Sought: the isotropic strain that gives Al (fcc) a shortest interatomic distance of 2.838 Å ± 0.004 Å. Method: r2SCAN. Program: the unnamed code. Calculations are available only at 0, +0.5, +1, +1.5, +2, +2.5 and +3 %.

The search begins at 0 % with a result of 2.824 Å.
It is known that stretching the lattice lengthens the bonds. As the value so far is too low, the search continued with +1 %. The result was 2.852 Å.
By a linear estimate from the two latest runs, the target lies at about +0.50 %. The run is made at +0.5 %, the nearest possible setting, and gives 2.838 Å.
The deviation from the target 2.838 Å is within the tolerance, so the search stops here.